# Finding a crystal with a target mean nearest-neighbour distance among crystals that contain ruthenium

Among 12 crystals that contain ruthenium, which has a mean nearest-neighbour distance of 2.1732 Å, within 0.0200 Å? To find out, we calculated the mean nearest-neighbour distance of one candidate at a time with PBE in Quantum ESPRESSO.

The following table gives the known mean atomic mass of each candidate.

```
candidate	structure	mean atomic mass (u)
RuSi2	P6/mmm	52.41
CuPtIrRu	P4mm	137.98
TaNbRu2	I4/mmm	119.00
KLaRu2O6	Amm2	47.61
AlRuW	P-62m	103.96
TiRuO4	Cmmm	35.49
Zr3Ru2WSi3	Amm2	82.66
PtIrRu2Si4	Pm	87.72
SrZrRuPbO6	Pmmm	58.31
CoNiRu	P3m1	72.90
TiTaRu2	Heusler	107.74
NiRu	P4/mmm	79.88
```

Among crystals that contain ruthenium, a higher mean atomic mass mostly goes with a larger mean nearest-neighbour distance, according to earlier results. This guides which candidate to try next.

For the first candidate, KLaRu2O6, the calculation yields a mean nearest-neighbour distance of 2.1008 Å.

This is below the target, so we turned to SrZrRuPbO6, whose mean atomic mass of 58.31 u is higher. Its result is 2.1743 Å.

This crystal satisfies the target of 2.1732 Å, which ends the search.